**Finding a target formation energy among crystals that contain hafnium**

Calculations with r2SCAN+D3(BJ) in the unnamed code are used to identify which of 12 crystals that contain hafnium has a formation energy of -3.56 eV/atom, to within 0.10 eV/atom. They are done one candidate at a time. The following table gives the volume per atom of the candidates, as obtained in earlier calculations.

| candidate | volume per atom (Å³) |
|---|---|
| ZrHf3Te3Se3S2 (Cm) | 26.9 |
| ZrHf4Se8S2 (P3m1) | 24.7 |
| Hf3CN2 (P-3m1) | 11.8 |
| HfTaTe2Se2 (Cm) | 26.1 |
| HfTeSe (C2/m) | 28.3 |
| Hf3Te2Se2S2 (C2) | 27.0 |
| HfTaSe4 (P-6m2) | 23.3 |
| HfTiTe6 (Pm) | 28.1 |
| HfTiO4 (I4_1md) | 11.4 |
| ZrHf2Te2S4 (C2/m) | 26.2 |
| ZrHfSe2S2 (P3m1) | 24.0 |
| Zr3HfO8 (Pm-3m) | 10.9 |

Earlier results for crystals that contain hafnium show that those with a larger volume per atom mostly have a higher formation energy. This guides the choice of the next candidate.

The search opens with ZrHfSe2S2. Its formation energy is -1.72 eV/atom.

The result exceeds the target. The next candidate therefore has a smaller volume per atom: HfTiO4 (11.4 Å³), which gives -3.55 eV/atom.

The result for HfTiO4, -3.55 eV/atom, is close enough to the target, and the search is complete.